Finding the biaxial strain in the (11-20) plane that gives GePb (wurtzite) a chosen volume per atom

The aim here is to find the biaxial strain in the (11-20) plane at which the volume per atom of GePb (wurtzite) reaches 32.421 Å³, to within 0.050 Å³. This was done with calculations using r2SCAN in VASP. It should be said that runs could only be carried out at -0.75, 0, +0.75 and +1.5 %, and no intermediate settings were considered.

A first run was made at 0 %, and the result is 31.796 Å³.

It is known that stretching a crystal usually gives it more volume. As the result up to this point was too low, this pointed towards +0.75 %, which gave 32.118 Å³.

A straight line through the last two runs reaches the target at about +1.46 %. The nearest available setting is +1.5 %, which gives 32.455 Å³.

Since this is within the tolerance, the search stopped at this point, having taken three runs.

All the calculations mentioned so far are collected in the table below, in chronological order.

<table>
<tr><th>strain (%)</th><th>volume per atom (Å³)</th></tr>
<tr><td>0</td><td>31.796</td></tr>
<tr><td>0.75</td><td>32.118</td></tr>
<tr><td>1.5</td><td>32.455</td></tr>
</table>